Aim: among 10 sheets that contain tellurium, find one with an interlayer binding energy of 1.1053 J/m², within 0.0090 J/m². Candidates are calculated one by one with PBE+D3(BJ) in Quantum ESPRESSO. Values of layer spacing for the candidates come from earlier calculations and are given below.

| candidate | form | layer spacing (Å) |
|---|---|---|
| BiSbTe3 | parallel, Te over Sb | 10.437 |
| Sb2Te3 | turned 180°, Te over Sb | 10.177 |
| SnTe2 | parallel, Te over Te | 7.350 |
| Bi2TeSe2 | turned 180°, Se over Bi | 9.877 |
| Bi2Te3 | turned 180°, Te over a deeper Te | 10.348 |
| Ge2P2Te | parallel, P over P | 10.846 |
| B2TeS2 | turned 180°, S over B | 9.623 |
| InTe | turned 180°, Te over Te | 9.644 |
| Sb2Te2Se | parallel, Te over Te | 9.765 |
| Bi2Te2Se | parallel, Te over Se | 9.938 |

For sheets that contain tellurium, earlier results link a larger layer spacing with a higher interlayer binding energy in most cases. That trend steers the choice of candidate.

The first candidate is Sb2Te3, with an interlayer binding energy of 0.4357 J/m². That is too low, so next comes a crystal with a larger layer spacing: Ge2P2Te, at 10.846 Å. It gives 1.1014 J/m². This crystal is the one sought. The search is complete after two runs.